# Locating a target mean nearest-neighbour distance among crystals that contain lead

A mean nearest-neighbour distance of 2.1493 Å, within 0.0500 Å, is sought among 9 crystals that contain lead, calculating the candidates one by one with SevenNet-0 in SevenNet. The candidates and their known mean atomic mass are these:

```
candidate,mean atomic mass (u)
Sn4PbTe4Se (I4/mmm),127.14
CaZrTiPbO6 (F-43m),48.24
TaFePb2O6 (P4/mmm),74.72
HfPb4O6 (R-3c),100.30
TlPbI3 (cubic perovskite),158.46
Hf4Ni4Si3Pb (P-43m),103.35
MnCo2Pb (Heusler),95.00
Si6PbC7 (R3m),32.84
SnPbB2O6 (R-3),44.35
```

Since earlier results for crystals that contain lead mostly pair a higher mean atomic mass with a larger mean nearest-neighbour distance, the search is steered accordingly.

The first candidate is SnPbB2O6, with a mean nearest-neighbour distance of 1.5769 Å. Since the result is too low, MnCo2Pb is taken next, with its higher mean atomic mass of 95.00 u. It gives 2.6450 Å. Drawn through the last two results, a straight line meets the target at a mean atomic mass of about 71.49 u. Nearest among those left is TaFePb2O6, at 74.72 u. It yields 2.1416 Å. This crystal is therefore the one sought, found after three runs.